We want the uniaxial strain along x at which the volume per atom of GaCuSe2 (chalcopyrite) comes to 21.16 Å³, give or take 0.03 Å³, and we are finding it with PBEsol in the unnamed code. We can carry out the calculations at -3, -2.25, -1.5, -0.75 and 0 %, and at no other settings.

First up is the run at 0 %, which gives 21.47 Å³.
Our current value is too high, and stretching a crystal usually gives it more volume. That tells us which side to search, so the next setting was −0.75 %, giving 21.31 Å³.
Drawing a straight line through the last two results puts the target near −1.45 %. We ran the closest available setting, −1.5 %, and got 21.15 Å³.
That result falls inside the tolerance, which completes the search.